### Which of the crystals of space group P-42m that contain sulfur comes closest to the wanted lattice parameter a

The goal is a lattice parameter a of 5.682 Å, within 0.030 Å, among 13 crystals of space group P-42m that contain sulfur. The candidates are calculated one by one with PET-OMat-S in UPET. The mean atomic mass is already known for every candidate and is listed below.

| candidate | mean atomic mass (u) |
|---|---|
| Hg4Te2SeS | 146.07 |
| Mg4Te2SeS | 57.93 |
| LiCuS | 34.18 |
| Zn4Te2SeS | 78.47 |
| Zn2CdHgS4 | 71.50 |
| Cu2AuAsS4 | 65.90 |
| Li2AuAsS4 | 51.75 |
| ZnCdCu4Sn2S8 | 57.87 |
| Cu2ZnSnS4 | 54.93 |
| CaCdCu4Sn2S8 | 56.29 |
| MgCdCu4Sn2S8 | 55.30 |
| Ag2AuAsS4 | 76.98 |
| Ga2FeS4 | 46.22 |

Earlier results for crystals of space group P-42m that contain sulfur show that those with a higher mean atomic mass mostly have a larger lattice parameter a, and this guides which candidate to try next. The search begins with Ga2FeS4, at 5.228 Å. Because the result is too low, we choose Zn4Te2SeS next, whose mean atomic mass of 78.47 u is higher. Its value is 5.900 Å. A linear estimate based on the last two results points to a mean atomic mass of about 68.01 u. Among the candidates still open, Cu2AuAsS4 (65.90 u) is nearest, giving 5.471 Å. From a straight line through the previous two points, the target should correspond to a mean atomic mass near 72.08 u. Zn2CdHgS4, with 71.50 u, is the closest candidate left and comes out at 5.665 Å. With 5.665 Å, Zn2CdHgS4 meets the target of 5.682 Å, and the search ends after four runs.